**Finding the biaxial strain in the (0001) plane that gives CrFeO3 (R-3) a chosen volume per atom**

The question now is at which biaxial strain in the (0001) plane the volume per atom of CrFeO3 (R-3) reaches 10.24 Å³, to within 0.02 Å³. I answer it with PET-OMat-S calculations in UPET 0.3.1. My calculations are limited to the following settings: -2, -1, 0, +1 and +2 %.

I begin at -1 %, which gives 10.33 Å³.
So far the result is too high, and I know that stretching a crystal usually gives it more volume. That points me to -2 %. It gives 10.23 Å³.
This is near enough to 10.24 Å³, and the search is finished.
An interpolation between the runs puts the exact value of 10.24 Å³ at about -1.90 %.